Here the goal is a maximum zone-centre phonon frequency without LO shift of 312.5 cm⁻¹, to within 20.0 cm⁻¹, and the candidates are 14 crystals that contain silicon. Using PBE in CP2K, we calculate them one at a time. From previous calculations, the candidates have these values of mean nearest-neighbour distance:

```
candidate,structure,mean nearest-neighbour distance (Å)
LaSi2,P6/mmm,2.683
ZrSi,Cmmm,2.747
HfSiGe2,P-4m2,2.504
Si3Ge,Pmn2_1,2.378
OsSi,P2_13,2.380
Pt3IrSi4,Pm,2.426
ZnHgSiS4,I-4,2.242
Ni2Si,antifluorite,2.305
HfSiS,P4/nmm,2.600
SiGe3,P6_3mc,2.443
MoSiO4,Cmmm,1.827
SiC,rock salt,2.026
Si3GeC2,I-4m2,2.005
TiSiO4,Pmc2_1,1.691
```

Previous results give us a rule of thumb for crystals that contain silicon. When their mean nearest-neighbour distance is larger, their maximum zone-centre phonon frequency without LO shift is mostly lower, and this guides the choice.

First up is TiSiO4, and its maximum zone-centre phonon frequency without LO shift is 1117.5 cm⁻¹.

That is too high, so the next pick has a larger mean nearest-neighbour distance: ZrSi, at 2.747 Å. It gives 318.5 cm⁻¹.

So this is the crystal we set out to find, and it took two runs to get there.